## Crystals that contain scandium: finding a match for a target Drude plasma energy

We're looking among 9 crystals that contain scandium for one with a Drude plasma energy of 4.2 eV, to within 0.1 eV. We work through them one by one, using PBEsol in VASP.

The table below collects the volume per atom of the candidates, as found in earlier calculations.

```
candidate   structure  volume per atom (Å³)
ScAl            Fd-3m                18.962
Sc2GeTe          R-3m                22.470
ScCd        CsCl type                21.220
Sc2AsO           R-3m                15.030
ScZr2N3          Immm                11.584
Sc3In      Cu3Au type                22.209
ScCu3          I4/mmm                13.678
ScCu        CsCl type                16.598
ScAs        rock salt                19.867
```

So to pick the next candidate, we lean on what earlier results show for crystals that contain scandium: those with a larger volume per atom mostly have a lower Drude plasma energy.

1. We start with ScCu3, and its Drude plasma energy comes out at 5.0 eV.
2. Since the result is above the target, we pick ScCu with its larger volume per atom of 16.598 Å³. That gives 5.2 eV.
3. So ScCu took us further from the target, even though volume per atom said otherwise. Volume per atom is only a rough guide, and the search continues. Since the result is above the target, we pick ScAs with its larger volume per atom of 19.867 Å³. That gives 3.1 eV.
4. The linear estimate from the last two results says volume per atom should be about 18.155 Å³. We take ScAl, with 18.962 Å³, the closest left, and get 4.2 eV.

That matches the target of 4.2 eV within the tolerance, so this crystal is the one we wanted.